# Which biaxial strain in the (10-10) plane gives Ag6MoSiO8 (R3) the volume per atom we want

So for Ag6MoSiO8 (R3), we're looking for the biaxial strain in the (10-10) plane where the volume per atom comes out at 15.871 Å³, within 0.008 Å³. The runs are PBE, done in VASP 6.6.1. We can't pick any setting we like. We can run at 0, +0.75, +1.5 and +2.25 %, and only there.

Start with 0 %. It comes out at 15.813 Å³. Right now we are too low. Here is the physics: stretching a crystal usually gives it more volume. That points to +1.5 %. The result is 15.928 Å³.

Draw a straight line through the last two runs. It hits the target at about +0.76 %. The nearest setting we can use is +0.75 %. There we get 15.872 Å³. That is within the tolerance. We stop here.